Search for the biaxial strain in the (0001) plane that gives CaMg2Sb2 (P-3m1) the wanted volume per atom

For CaMg2Sb2 (P-3m1), the biaxial strain in the (0001) plane was sought at which the calculated volume per atom equals 29.24 Å³ within 0.06 Å³. All runs used PBEsol in SIESTA 5.4.2. Only the settings 0, +1, +2 and +3 % were accessible in the calculations.

Starting at 0 %, the calculation yields 28.08 Å³. So far the result is too low, and stretching a crystal usually gives it more volume. The search therefore moves to +1 %, where the value is 28.46 Å³. Next, +3 % is chosen as the available setting nearest to +3.1 %, where a straight line through the last two results meets the target. It gives 29.20 Å³. That is close enough to 29.24 Å³, and the search concludes after three runs.

The table below collects every run from the preceding text, in the order of execution.

```
strain (%)  volume per atom (Å³)
0                          28.08
1                          28.46
3                          29.20
```